For MgZnSn2O6 (R3), the biaxial strain in the (0001) plane is varied until the band gap comes within 0.010 eV of 1.859 eV. All runs use PBEsol in VASP. No setting other than -1.5, -0.75, 0, +0.75 and +1.5 % is open for a run.

The first calculation is done at 0 %. It gives 1.941 eV. This is too high. One run does not show which way to go, so a second run is made at +0.75 %. It gives 1.863 eV. This is within the tolerance of the target. The search ends.